Question: which of the 13 crystals of space group P-6m2 has a density of 12.1 g/cm³, within 0.4 g/cm³? I calculate the density with PBE in the unnamed code, one candidate at a time.

The mean atomic mass is already known for every candidate:

```
candidate  mean atomic mass (u)
Ag3Os                     128.5
Ge2Sb2Se                   93.6
ZrTi2B3                    36.6
SiB5                       13.7
ScSbS3                     52.6
Se                         79.0
ZnO5                       24.2
Co2Ru                      73.0
Be7S                       11.9
Ta3N2                     114.2
Be2CN                      11.0
ScAlTlAs3                  83.5
GaGeO4                     34.4
```

My choice follows earlier results for crystals of space group P-6m2, in which a higher mean atomic mass mostly came with a higher density. Run 1 is Be2CN, giving 2.3 g/cm³. Below target, so I go to Ge2Sb2Se, with a higher mean atomic mass of 93.6 u, and get 5.4 g/cm³. That is below the target. I move to a higher mean atomic mass and take Ag3Os (128.5 u), which gives 12.3 g/cm³. It matches 12.1 g/cm³ within the tolerance, so this is the crystal I wanted.